This report tracks a search among 11 crystals of space group C2/m for a formation energy of -0.4125 eV/atom within 0.1000 eV/atom, using PBEsol in SIESTA 5.4.2, one candidate per run. Known mean nearest-neighbour distance of the candidates, from earlier calculations:

| candidate | mean nearest-neighbour distance (Å) |
|---|---|
| TaW3Si8 | 2.62 |
| Ga6SbPS4 | 2.55 |
| Si5C | 2.07 |
| BaNi2GeAs | 2.53 |
| NbVW2 | 2.68 |
| Y4SiO8 | 2.03 |
| Ti2TaNbSe8 | 2.54 |
| HfV3O8 | 1.92 |
| Ta2I | 2.73 |
| TaNb2CN2 | 2.20 |
| Zr3TiNb2N6 | 2.20 |

The choice is guided by earlier results for crystals of space group C2/m: there, a larger mean nearest-neighbour distance mostly means a higher formation energy.

Starting with NbVW2, we obtain a formation energy of -0.0435 eV/atom.

This is too high, so next is a crystal with a smaller mean nearest-neighbour distance: TaW3Si8, with 2.62 Å. It gives -0.4676 eV/atom.

This crystal is therefore the one looked for. Search complete after two runs.